This search covers 11 crystals that contain phosphorus. It seeks a longitudinal speed of sound of 6.0 km/s (tolerance 0.1 km/s) and calculates it with PBEsol+D3(BJ) in SIESTA 5.4.2 for one candidate at a time. Each candidate's mean atomic mass is known beforehand, as listed below.

```
candidate,mean atomic mass (u)
Al3P2N (P3m1),26
InP (zinc blende),73
Ga2AsP (P3m1),61
In3As2P (Imm2),88
Al5As2P3 (I-4m2),38
In3BP4 (P-43m),60
GaIn3P4 (P-43m),67
Al3As2P (Imm2),44
GaP (wurtzite),50
InP (wurtzite),73
AlIn5P6 (P3m1),66
```

The choice is guided by earlier results for crystals that contain phosphorus: where the mean atomic mass is higher, the longitudinal speed of sound is mostly lower.

1. For Al3P2N, the first candidate, the result is 8.1 km/s.
2. The result exceeds the target, so the search moves to a higher mean atomic mass: In3BP4 (60 u) yields 5.4 km/s.
3. Joining the last two results by a straight line points to a mean atomic mass of about 52 u. Among the rest, GaP, at 50 u, is closest. Its result is 6.1 km/s.

This is the crystal that was sought, and the search ends.